# Finding the pressure that gives V12AlSn3 (Pmmm) a chosen lattice parameter a

Question: at which pressure does the lattice parameter a of V12AlSn3 (Pmmm) reach 4.75 Å, within 0.01 Å? Calculations with PET-OMat-S in UPET answer it. Runs are possible only at the following settings: 0, 5, 10 and 20 GPa.

The search starts at 0 GPa, which gives 4.91 Å.

So far the value is too high, and pressure usually shortens the lattice parameters. Hence the next run uses 5 GPa. Result: 4.86 Å.

A straight line through the last two runs reaches the target at about 16.0 GPa. The nearest available setting is 20 GPa, which gives 4.75 Å.

With 4.75 Å, the setting 20 GPa meets the target of 4.75 Å.